### Finding the biaxial strain in the (0001) plane that gives WMo3Te8 (P-6m2) the wanted in-plane stress

At what biaxial strain in the (0001) plane does the in-plane stress of WMo3Te8 (P-6m2) come to 1.760 GPa, within 0.400 GPa? This is settled by calculations with VASP using rev-vdW-DF2. In practice this question can only be addressed at -2.4, -1.2, +1.2 and +2.4 %, since these are the only settings at which runs are possible.

The first run, at +2.4 %, gives 3.350 GPa.
The result so far was too high, and since more stretching needs more tensile stress, the next run used −1.2 %, which gave −1.897 GPa.
A linear estimate based on the two latest runs gives roughly +1.3 %, and the calculation at the closest available setting, +1.2 %, returns 1.742 GPa.
This value is within the tolerance of the target, so no further runs were needed, and the search was complete after three runs.

Each of the calculations discussed above is listed in the table that follows, in the order in which it was run.

```
strain (%)  in-plane stress (GPa)
2.4                         3.350
−1.2                       −1.897
1.2                         1.742
```